The aim is to find the biaxial strain in the (0001) plane at which the band gap of Mg3ZnO4 (R-3m) reaches 3.224 eV, within 0.010 eV. This is determined by calculations with PBE in CP2K 2026.2. No settings other than -3, -2, -1 and 0 % are accessible to calculation.

Starting at 0 %, the calculation gives 3.120 eV. The value from the first run was too low, and that run already used an extreme setting. So the search can only go one way. -1 % comes next and gives 3.189 eV. The next run continues in the same direction, to -2 %, as the last step did not go far enough. It gives 3.253 eV. Between the adjacent settings -2 % and -1 % the calculated value passes the target of 3.224 eV, but neither result is within the tolerance. Interpolating linearly gives an estimated setting of about -1.5 %. The closest result obtained is that for -2 %, 3.253 eV.